# Finding the strain along [100] under uniaxial stress that gives TiZnWO6 (Cm) its target volume per atom

This memo tracks a search: for TiZnWO6 (Cm), what strain along [100] under uniaxial stress brings the volume per atom to 12.098 Å³ within 0.008 Å³? Each run uses PET-OMat-S+D3(BJ) in UPET 0.3.1. The choice is restricted to the settings we can actually run, which are -1, 0, +1 and +2 %.

The first run, at −1 %, gives 11.941 Å³. So far the result is too low. We know that stretching a crystal usually gives it more volume, so that points to 0 % as the next setting. It gives 11.993 Å³. From the last two runs, a linear estimate lands at about +2.0 %. The closest setting we can use is +2 %. Result: 12.093 Å³. Done. At +2 % the result is 12.093 Å³, close enough to 12.098 Å³, and it took three runs.